Among 12 crystals of four elements, we looked for a maximum zone-centre phonon frequency without LO shift of 469.84 cm⁻¹ to within 20.00 cm⁻¹, calculating one candidate at a time with PET-OMat-S in UPET. From earlier calculations we had the following values of volume per atom for the candidates.

```
candidate     structure  volume per atom (Å³)
Cd2Ge2Te3Se        Pmmm                  26.9
Cd2Pb3SeS4          R3m                  25.0
Ti4Co7Si3Ge3        R3m                  12.8
Co2Pt2SiGe3          Pm                  14.7
RbKHo2S4           C2/m                  26.7
Ti2VMoO8           Cmm2                  10.9
TiCrWN3            P3m1                   9.5
Sc2Al2InN5         C2/m                  10.6
Mg2Sn2PbS5       I4/mmm                  23.1
LiFe3Co3Ge4         R3m                  12.6
NaHf2FeO6         I-42m                  12.3
TiTaRhRu           P4mm                  15.4
```

For crystals of four elements, earlier results indicated that the maximum zone-centre phonon frequency without LO shift is mostly lower where the volume per atom is larger. The choice was guided by this.

For NaHf2FeO6, the first candidate, the result was 843.20 cm⁻¹. The value was above the target. We moved to a larger volume per atom and took Mg2Sn2PbS5 (23.1 Å³), which gave 323.79 cm⁻¹. The value was below the target. We moved to a smaller volume per atom and took Co2Pt2SiGe3 (14.7 Å³), which gave 375.92 cm⁻¹. The result fell short of the target, so we went to LiFe3Co3Ge4, whose volume per atom of 12.6 Å³ is smaller. It gave 470.69 cm⁻¹. That matched the target of 469.84 cm⁻¹, and no further crystals were checked.